Calculations with MACE-MPA-0 in MACE are used to find the strain along [110] under uniaxial stress for which MnNi6Pt (P4/mmm) attains a density of 10.562 g/cm³, to within 0.008 g/cm³. The settings considered here are restricted to -1, 0, +1 and +2 %.

A first calculation at +2 % gives 10.495 g/cm³. It is known that stretching a crystal usually lowers its density. With the current value too low, the calculation was therefore repeated at +1 %, which yielded 10.536 g/cm³.

A linear estimate from the last two runs places the target near +0.4 %. The closest setting available is 0 %, and it yields 10.578 g/cm³. Between the neighbouring settings 0 % and +1 %, the computed values pass the target of 10.562 g/cm³, but neither is within the tolerance. The smallest deviation is found for 0 %, at 10.578 g/cm³. Interpolating linearly between the two gives an estimate of about +0.4 % for the target.